We are looking among 11 crystals that contain barium for one with a formation energy of −2.90 eV/atom, give or take 0.10 eV/atom. Candidates are calculated one by one with PBE in VASP 6.6.1. From earlier calculations, the candidates have the following values of volume per atom:

\begin{tabular}{lr}
\hline
candidate & volume per atom (Å³) \\
\hline
BaLi2 (P6/mmm) & 37.64 \\
BaTiAl4Au4 (P4mm) & 20.65 \\
Ba3Zr2SnO9 (Cmmm) & 15.02 \\
BaSrMg4P4 (P-3m1) & 24.39 \\
BaSrTiSnO6 (Pmmm) & 13.43 \\
Ba3ZrTi2O9 (Amm2) & 13.99 \\
Ba3Co4Pt4 (Cmcm) & 22.00 \\
Ba7Al2Fe2Si9 (Fmm2) & 27.40 \\
BaZrAl2O6 (P4/mmm) & 10.72 \\
BaCaAl8 (C2/m) & 22.58 \\
BaCSNCl (P2\_1/m) & 24.27 \\
\hline
\end{tabular}

For crystals that contain barium, earlier results point to a trend: the volume per atom and the formation energy mostly rise together. So a larger volume per atom suggests a higher formation energy, and we pick accordingly.

For the first candidate, BaSrMg4P4, the formation energy is −0.97 eV/atom. Since the value is too high, we try BaSrTiSnO6, which has a smaller volume per atom of 13.43 Å³. Result: −2.66 eV/atom. A linear estimate from the last two points lands at about 11.87 Å³ for volume per atom. The closest remaining candidate is BaZrAl2O6 (10.72 Å³), which gives −2.87 eV/atom. So this is the one, and the search ends here.